My aim was to find the share of Al replaced by In for which the lattice parameter a of Ti3AlN (Pm-3m) comes to 4.165 Å with an accuracy of 0.004 Å. I did this with PBE in VASP 6.6.1. My calculations are limited to the settings 0, 25, 50, 75 and 100 %.

At 100 %, where I began, the value came out as 4.201 Å. The starting setting was already at the limit of the range, and the value was too high, so only one direction was left to search. The run with 75 % gave 4.183 Å. The straight line through the two most recent points meets the target at about 50 %, so I chose 50 % as the nearest possible setting. This gave 4.166 Å. Because this result is within the tolerance of the target, I did not need any further runs.